The search covers 14 films that contain vanadium and seeks a density of states near the Fermi level of 0.35 states/eV per atom, within 0.04 states/eV per atom. The density of states near the Fermi level of each candidate is calculated separately with PBEsol in GPAW.

The mean nearest-neighbour distance of the candidates, as obtained in earlier calculations, is summarised in the following table.

```
candidate,crystal structure,film,mean nearest-neighbour distance (Å)
ZrVP(100),Pnma,13.1 Å,2.4865
V2Al5(100),P4/mbm,4.5 Å,2.5878
VW2(001),–,"13 Å, W at the surface",2.5912
NbV3C2(10-10),–,"10 Å, Nb at the surface",2.0100
ScVSiGe(010),Pmc2_1,15.2 Å,2.5137
VGe2(0001),P6_222,4.4 Å,2.5014
VAlFeCo(110),F-43m,4.0 Å,2.2778
VSiC2(11-20),P3m1,7.8 Å,1.8583
ZrVC2(110),P4/mmm,8.9 Å,2.1104
VPtSi(10-10),P6_3/mmc,10.9 Å,2.4170
Ta2VW3(010),Cmmm,4.5 Å,2.6219
VGeSn(010),Fdd2,9.0 Å,2.5928
VC(001),rock salt,8.2 Å,1.9854
V2MnCo(110),P4/mmm,4.0 Å,2.3101
```

Within films that contain vanadium, earlier results link a larger mean nearest-neighbour distance to a higher density of states near the Fermi level in most cases. The candidates are chosen accordingly.

For ScVSiGe(010), the first candidate, the calculation gives 0.82 states/eV per atom.

Too high a value calls for a smaller mean nearest-neighbour distance, so ZrVC2(110) (2.1104 Å) follows. It gives 0.36 states/eV per atom.

This crystal fulfils the condition, which concludes the search.